# Choosing strain along [0001] under uniaxial stress to set the density of HfTiTa2Nb2C6 (P3m1)

The aim is to find the strain along [0001] under uniaxial stress at which HfTiTa2Nb2C6 (P3m1) has a density of 10.704 g/cm³, to within 0.010 g/cm³. I use PBEsol in VASP. Available settings: -1.2, 0, +1.2 and +2.4 %. Calculations at other settings are not possible.

Starting at 0 %, I get 10.643 g/cm³.

The value so far is too low. Since stretching a crystal usually lowers its density, I moved to -1.2 %, which gives 10.706 g/cm³.

This meets the target within the tolerance, which ends the search after two runs.

An interpolation between the runs places exactly 10.704 g/cm³ near -1.16 %.